The search concerned InAs (zinc blende): at which strain along [001] under uniaxial stress would its volume per atom be 27.59 Å³, within 0.02 Å³? It was carried out with LDA in CP2K 2026.2. Calculations could be performed at -2.4, -1.2, 0, +1.2 and +2.4 %, and at these settings alone.

The search began at 0 %, where the value came out at 27.64 Å³. The current result was too high. As stretching a crystal usually gives it more volume, the setting was moved to -2.4 %, where the value came out at 27.47 Å³. By a linear estimate through the last two points, the target lay at about -0.7 %. At -1.2 %, the nearest setting that could be used, the result was 27.56 Å³. No setting met the tolerance. The target of 27.59 Å³ fell between the results for the adjacent settings -1.2 % and 0 %, of which -1.2 % came closer with 27.56 Å³. Linear interpolation placed the target at about -0.7 %.

The entries in the table below follow the sequence in which the calculations were performed.

```
strain (%)  volume per atom (Å³)
0                          27.64
-2.4                       27.47
-1.2                       27.56
```